The task is to locate the strain along [001] under uniaxial stress for which the mean nearest-neighbour distance of SnSb2Te4 (I-4m2) equals 3.023 Å, with a tolerance of 0.003 Å. All runs use PET-OMAD-S in UPET. Runs can be carried out at -3, -2, -1 and 0 %, and at no other settings.

A first calculation is made at -1 % and gives 3.007 Å. It is known that stretching a crystal usually moves its atoms apart. With the current value too low, the search therefore continues at 0 %, where the result is 3.024 Å. Since the target of 3.023 Å is met within the tolerance, the search stops here.